# Step by step: screening crystals that contain oxygen for their Debye temperature

Using HSE06 in VASP 6.6.1, we calculate the Debye temperature of one candidate at a time, looking among 13 crystals that contain oxygen for one that gives 1073.1 K within 20.0 K.

We already have the mean atomic mass for all the candidates, as listed here.

| candidate | mean atomic mass (u) |
|---|---|
| Mg2Al3GaO8 (R-3m) | 23 |
| SrO (zinc blende) | 52 |
| NbAlPb2O6 (Fm-3m) | 63 |
| Ba2ZrTiO6 (P4mm) | 51 |
| TaAgO3 (cubic perovskite) | 67 |
| Sr2NbAlO6 (Fm-3m) | 39 |
| YBiO3 (P-3m1) | 69 |
| ZrHfSiGeO8 (I-4m2) | 42 |
| SrTiO3 (cubic perovskite) | 37 |
| Be4SO3 (P-43m) | 15 |
| Mg2AlGa3O8 (R-3m) | 29 |
| SrO (rock salt) | 52 |
| SiO2 (I-42d) | 20 |

For crystals that contain oxygen, earlier results suggest that a higher mean atomic mass usually goes with a lower Debye temperature. This helps us decide which candidate to try. Our first calculation is for Mg2AlGa3O8, with a result of 666.1 K. Too low. The next candidate should have a lower mean atomic mass, so we take Be4SO3, at 15 u, and get 1059.3 K. This lies within the tolerance, so the search ends with this crystal.